Which of these 15 point defects in crystals that contain germanium has a maximum gap near the Fermi level of 0.54 eV, within 0.10 eV? I calculate the maximum gap near the Fermi level one candidate at a time, with PBEsol in VASP.

I start from the distances to the site's neighbours calculated earlier for each candidate.

```
candidate,crystal structure,defect,mean distance to neighbours (Å)
Si5GeN8,Pm,"B-doped, cell of 28 atoms",1.606
BeCdGe2P4,I-4,"Pb-doped, cell of 40 atoms",2.596
Ge3N4,I-43d,"O-doped, cell of 28 atoms",1.932
ZrHfGe2O8,P422,"Y-doped, cell of 48 atoms",2.309
Ge2SnN4,R3m,"Al-doped, cell of 28 atoms",1.967
SiGeO4,C222_1,"Al-doped, cell of 24 atoms",1.744
GePbTeS,R3m,"Bi-doped, cell of 28 atoms",2.794
Zr3Ge3N8,C2,"Ga-doped, cell of 28 atoms",2.010
La3CuGeSe7,P6_3,"P-doped, cell of 24 atoms",2.226
GeSeS,Cc,8.33% Sb,2.646
HfGeSn2N4,Cm,25% Sb,2.178
Si3Ge3N8,P-6,"Al-doped, cell of 28 atoms",1.843
TiGeO4,Cmmm,25% In,2.113
Mg2SiGeN4,Pc,"S-doped, cell of 32 atoms",2.279
SiGe5N8,R-3m,"Al-doped, cell of 28 atoms",1.897
```

Earlier results for point defects in crystals that contain germanium show that those with a larger distance to the site's neighbours mostly have a smaller maximum gap near the Fermi level. I use this to choose candidates.

B-doped Si5GeN8 comes first. It gives 3.96 eV.

Too high. Moving to a larger distance to the site's neighbours, the next choice is GeSeS with 8.33% Sb (2.646 Å), which yields 0.55 eV.

That is the crystal sought. I needed two runs to find it.